The aim is to identify, from 8 sheets that contain titanium, a crystal whose ionisation energy equals 5.568 eV with a tolerance of 0.040 eV. Candidates are calculated one after another with r2SCAN+rVV10 in VASP. The crystal structures had previously been relaxed with PBE+D3(BJ).

Previously computed values of the band gap are collected for all candidates in the following table.

```
candidate          form  band gap (eV)
TiSn2S6        2 layers           0.78
TiSn3Se8       2 layers           0.37
TiCl3          2 layers           0.28
HfTiSe2S2  single layer           0.20
TiSeS      single layer           0.75
TiBrN          2 layers           0.87
TiBr3      single layer           0.49
TiIrBr6    single layer           0.63
```

In the case of sheets that contain titanium, earlier work shows that a larger band gap is largely associated with a higher ionisation energy, and the search is steered accordingly. The search starts with TiSn2S6, yielding 6.706 eV. With the value too high, a smaller band gap is sought, and TiCl3 (0.28 eV) is selected. It returns 5.569 eV. This crystal therefore meets the criterion of 5.568 eV, and the search concludes after two runs.